Finding the share of P replaced by Si at which Ga3InP4 (P-43m) has the desired distance to the site's neighbours

This search concerns Ga3InP4 (P-43m): which share of P replaced by Si brings its distance to the site's neighbours to 2.442 Å, within 0.001 Å? Each run is a calculation with PBEsol in SIESTA. Runs can be carried out at the following settings only: 0, 6.25, 12.5 and 25 %.

The search begins at 0 %, with a result of 2.418 Å. The first value, obtained at the extreme setting, falls short of the target. Only one side is left open, and the next run, with 12.5 %, gives 2.429 Å.

Drawing a straight line through the last two results places the target at about 27.3 %. The run is made at 25 %, the nearest setting, and gives 2.442 Å. This is within the tolerance, and the search ends here.